Here we search 9 crystals of four elements for one with an effective hole mass of 1.660 mₑ, with a tolerance of 0.060 mₑ. Each step is a PBE calculation in Quantum ESPRESSO for a single candidate. The geometry of each crystal comes from an earlier relaxation with r2SCAN, a separate method. Here is the band gap for each candidate, as found in earlier calculations.

| candidate | structure | band gap (eV) |
|---|---|---|
| La2ScAlO6 | I4/m | 3.55 |
| ScAlBi2O6 | P4/mmm | 0.91 |
| La2ScAlO6 | P4/mmm | 2.96 |
| Zr2HfTiO8 | I-42m | 3.45 |
| CsPbBr2Cl | P4/mmm | 1.72 |
| GaB2PN2 | P3m1 | 0.83 |
| NaLaZr2O6 | Amm2 | 3.44 |
| KScHf2O6 | Amm2 | 3.46 |
| CsPbBrCl2 | P4/mmm | 1.77 |

Among crystals of four elements, earlier results show that the effective hole mass is mostly larger when the band gap is larger. This guides our choice of candidate.

1. To begin, we take KScHf2O6, which gives 1.825 mₑ.
2. We are above the target, so we go to La2ScAlO6 (P4/mmm), whose band gap of 2.96 eV is smaller. This gives 0.770 mₑ.
3. From a linear estimate through the last two points, the target lay near a band gap of 3.38 eV. The nearest candidate left was NaLaZr2O6, with 3.44 eV. Its result was 1.485 mₑ.
4. Since the value falls short, we look for a larger band gap. Zr2HfTiO8 has 3.45 eV, and its result is 1.647 mₑ.

We are now close enough to the target of 1.660 mₑ, and this crystal is the one we wanted.